We search 14 crystals that contain selenium for a Young's modulus of 40.09 GPa, within 2.00 GPa, calculating one candidate after another with rVV10 as implemented in VASP.

Each candidate's volume per atom has been calculated before, and the values are gathered here.

\begin{tabular}{lrr}
\hline
candidate & structure & volume per atom (Å³) \\
\hline
Zn2Al2Se5 & P-3m1 & 23.454 \\
WMoSe4 & P-6m2 & 21.474 \\
MgSc2Se4 & R-3m & 28.065 \\
Ga4TeSeS2 & P3m1 & 25.455 \\
ZrTeSe & P6\_3mc & 29.184 \\
MgAsSe3 & R-3 & 25.636 \\
PdSeS & P2\_1/c & 21.304 \\
Ga4TeSe3 & P3m1 & 27.323 \\
WTeSe & P6\_3mc & 23.994 \\
PbSe & I4/mmm & 30.583 \\
Hf3Te5Se & R3 & 30.814 \\
WMoSe6 & Amm2 & 25.758 \\
GeSe & NiAs type & 24.232 \\
Si4Se7S & P3m1 & 21.948 \\
\hline
\end{tabular}

Among crystals that contain selenium, earlier results indicate that the volume per atom and the Young's modulus tend to move in opposite directions. This is used to guide the choice.

Starting with WMoSe6, the calculation gives 51.76 GPa.

Since the result is above the target, the next candidate should have a larger volume per atom. We pick MgSc2Se4 (28.065 Å³), which gives 23.89 GPa.

From a linear estimate based on the last two results, the target lies at a volume per atom of about 26.724 Å³. Among those left, Ga4TeSe3 is nearest (27.323 Å³) and gives 40.18 GPa.

It therefore matches the target of 40.09 GPa, and the search is complete.